### Screening crystals of space group Pm by transverse speed of sound

Among 11 crystals of space group Pm, one with a transverse speed of sound of 1.07 km/s, within 0.10 km/s, is wanted. The calculations are done with PET-MAD-S 1.6 in UPET, candidate by candidate.

The table below collects the volume per atom of the candidates, taken from earlier calculations.

```json
[
  {"candidate": "Hf2TaCN2", "volume per atom (Å³)": 11.548},
  {"candidate": "Si4Ge3Sn2Pb", "volume per atom (Å³)": 25.809},
  {"candidate": "Ti2TaNbSi8", "volume per atom (Å³)": 14.378},
  {"candidate": "Hf2SiGe3N8", "volume per atom (Å³)": 13.406},
  {"candidate": "Cu2AgAu3Sn2", "volume per atom (Å³)": 18.090},
  {"candidate": "Si5GeSnC5", "volume per atom (Å³)": 12.657},
  {"candidate": "InCuSeS", "volume per atom (Å³)": 22.804},
  {"candidate": "Pt2Te2SeS", "volume per atom (Å³)": 23.469},
  {"candidate": "Si2Ge3SnN8", "volume per atom (Å³)": 12.268},
  {"candidate": "Cd4TeSeS2", "volume per atom (Å³)": 28.490},
  {"candidate": "Al2GaInP4", "volume per atom (Å³)": 21.692}
]
```

Among crystals of space group Pm, earlier results suggest that the transverse speed of sound is mostly lower when the volume per atom is larger. The search makes use of this trend.

The search starts with Hf2SiGe3N8, which gives 2.20 km/s. That is too high. Moving to a larger volume per atom, we take Cu2AgAu3Sn2, whose volume per atom is 18.090 Å³. Its result is 1.14 km/s. With a result this close to 1.07 km/s, this crystal is the answer, found after two runs.